# Finding a target volume per atom among crystals of space group Pn-3m

Among 10 crystals of space group Pn-3m, we look for one whose volume per atom equals 37.4 Å³ within 1.0 Å³. The unnamed code calculates the volume per atom at the PBE level for one candidate at a time. Below, the table shows the mean atomic mass already available for all candidates.

```
candidate  mean atomic mass (u)
KI2                          98
HgH2                         68
Mg2C                         20
SiO2                         20
Mo2Sb                       105
Ba2O                         97
CsV2                         78
AlO2                         20
Ga2H                         47
Cd3TeO2                      83
```

Within crystals of space group Pn-3m, a higher mean atomic mass mostly means a larger volume per atom, as earlier results show. This trend steers the selection.

Starting with Cd3TeO2, we obtain 19.2 Å³. Too low. The next choice is KI2, with a higher mean atomic mass of 98 u, and it returns 81.5 Å³. The result exceeds the target. We move to a lower mean atomic mass and take Ba2O (97 u), which yields 37.9 Å³. This crystal fits the target of 37.4 Å³, and the search stops here.